Finding a chosen density in one of the crystals of space group P4/nmm

Candidates: 13 crystals of space group P4/nmm. Wanted: a density of 4.5 g/cm³, tolerance 0.2 g/cm³. The density is computed candidate by candidate with MACE-MPA-0 in MACE 0.3.16. The mean atomic mass is already known for every candidate:

```
candidate  mean atomic mass (u)
AlAuSeO                      80
NaFeAs                       51
WO3                          58
NaGaSi                       40
SrSnP                        79
LiLaSO                       48
Mn2Sb                        77
KLaGeO4                      45
CaHf2Pb2                    162
LaCrSi                       73
InBi                        162
EuPdPtAs2                   121
HfGeSe                      110
```

Known trend for crystals of space group P4/nmm: mean atomic mass and density mostly rise together. The choice of candidates follows this. First: NaGaSi. Result: 3.2 g/cm³. That is too low. Next comes a crystal with a higher mean atomic mass: WO3, at 58 u. It gives 6.7 g/cm³. A straight line through the last two results puts the target at a mean atomic mass of about 47 u. LiLaSO comes nearest among those left, at 48 u. It gives 4.6 g/cm³. This crystal fits. The search is complete after three runs.